Here we search 12 crystals of space group Cm for a minimum direct gap of 1.83 eV, allowing 0.20 eV either way. Every calculation is an HSE06@PBE run in GPAW, made for one candidate before moving on. The crystal structures had been relaxed beforehand with PBE.

The known mean atomic masses of the candidates are these.

```
candidate   mean atomic mass (u)
Si7GeSn2                    50.7
HfGeSn2O8                   51.4
GeSnTe2                    111.6
Li2TaNbO6                   38.4
Ga6AsP5                     54.0
Al2GaAsP2                   43.4
CsRbAu6S4                  127.4
CdSn3O4                     66.6
Zr2HfGeO8                   46.8
ZnCd2Te3                   112.2
Al3Ga2Sb5                   82.9
ZnCd3Se2S2                  78.1
```

Earlier results for crystals of space group Cm show that those with a higher mean atomic mass mostly have a smaller minimum direct gap. We use this to guide the choice.

The first candidate is CdSn3O4, whose minimum direct gap comes out at 1.55 eV. Since the value is too low, we choose Ga6AsP5, with a lower mean atomic mass of 54.0 u, and obtain 1.69 eV. That matches the target of 1.83 eV, so this crystal is the one sought.